The search for a specified electron affinity among films that contain bromine

Using r2SCAN in VASP 6.6.1, we calculate the electron affinity of one candidate after another from 12 films that contain bromine until one comes within 0.1 eV of 1.8 eV. All structures had first been relaxed with PBEsol, and the calculations were then done on them. Previous calculations provide the band gap of each candidate, and the table below gathers them together.

\begin{tabular}{lrrr}
\hline
candidate & crystal structure & film & band gap (eV) \\
\hline
NaBr(110) & rock salt & 16.7 Å & 4.49 \\
CsKBr2(11-20) & – & 7 Å, Cs at the surface & 4.60 \\
Li4BrCl3(010) & C2/m & 9.1 Å & 5.52 \\
Li3Al3Br2F10(110) & – & 9 Å, Br at the surface & 5.28 \\
InBr(010) & Cmcm & 18.1 Å & 1.18 \\
AgBr(11-20) & wurtzite & 8.7 Å & 2.09 \\
Tl2BrCl(11-20) & R-3m & 9.1 Å & 3.32 \\
CaBrCl(111) & – & 8 Å, Br at the surface & 5.51 \\
Rb2CaH3Br(001) & – & 15 Å, Br at the surface & 4.09 \\
CsK3Tl2Br6(11-20) & – & 7 Å, Tl at the surface & 3.83 \\
Li3Ag2Br5(001) & – & 14 Å, Ag at the surface & 1.67 \\
Si2Ge2Br(010) & – & 13 Å, H-capped, Br at the surface & 0.52 \\
\hline
\end{tabular}

Within films that contain bromine, earlier calculations suggest that a larger band gap usually comes with a smaller electron affinity. That tendency guides which candidate is tried next.

The first candidate is Li4BrCl3(010), whose electron affinity comes out as 1.2 eV. Since the value falls short of the target, the next candidate should have a smaller band gap. This is CsKBr2(11-20), at 4.60 eV, which yields 1.1 eV. Here the rule of thumb fails, as CsKBr2(11-20) is further from the target. Since band gap is not all that counts, we proceed with the search. Since the value falls short of the target, the next candidate should have a smaller band gap. This is Tl2BrCl(11-20), at 3.32 eV, which yields 2.4 eV. From the last two results, a straight line suggests a band gap of about 3.91 eV. The remaining candidate closest to this is CsK3Tl2Br6(11-20) (3.83 eV), giving 2.1 eV. Assuming a straight line through the last two results gives an estimated band gap of 4.34 eV. Of the candidates still open, NaBr(110), with 4.49 eV, is closest. It gives 1.8 eV. That matches the target, 1.8 eV, and the search ends here.